Which of 14 crystals that contain palladium has a mean nearest-neighbour distance of 2.415 Å, to within 0.020 Å? To answer this, the mean nearest-neighbour distance is calculated for individual candidates in turn, using PBE in GPAW. The mean atomic masses of the candidates are known beforehand and are tabulated below.

```
candidate       structure  mean atomic mass (u)
AgPdSn2             P-3m1                   113
PdTeSe             P2_1/c                   104
Co2Pd2Si3Ge            Pm                    61
CoNiCuPd             Pmm2                    72
PdPb2              I4/mcm                   174
Ti2PdPtSiGe         P-4m2                    83
AlPd3          Cu3Au type                    87
NiPdSi       half-Heusler                    64
Zr2Zn5Pd5              Cm                    87
PdGeO2               Imma                    53
PdRu3          Cu3Au type                   102
CoPdSe2              R-3m                    81
Cu2PdSn             P-6m2                    88
MnPd3          Cu3Au type                    94
```

Previous results for crystals that contain palladium suggest that a higher mean atomic mass is mostly accompanied by a larger mean nearest-neighbour distance. The next candidate is chosen on this basis.

Starting with CoNiCuPd, the calculation yields a mean nearest-neighbour distance of 2.516 Å.

To lower the result, the next crystal has a lower mean atomic mass: Co2Pd2Si3Ge, at 61 u. Its calculation gives 2.339 Å.

A straight line through the last two results puts the target at a mean atomic mass of about 66 u. Of the remaining candidates, NiPdSi comes nearest (64 u), and it gives 2.426 Å.

This crystal meets the target of 2.415 Å within the tolerance and is the one sought.